Finding the pressure that gives SnO (Cmce) a chosen band gap

At which pressure does SnO (Cmce) reach a band gap of 1.104 eV, within 0.020 eV? We answer this with LDA calculations in FLEUR. Before these calculations, the crystal structures were relaxed with HSE06+D3. The available settings are 0, 2, 4 and 6 GPa, and runs are limited to these.

First, at 0 GPa: 1.314 eV. Since the opening run used a limiting setting and its value was too high, only one side is left to try. Running 4 GPa next gives 0.970 eV.

Next, a linear estimate: about 2.4 GPa. The nearest available setting is 2 GPa, and it gives 1.100 eV. Since this falls within the tolerance, no further run is needed.

The following table gives each run in turn, from first to last.

| pressure (GPa) | band gap (eV) |
|---|---|
| 0 | 1.314 |
| 4 | 0.970 |
| 2 | 1.100 |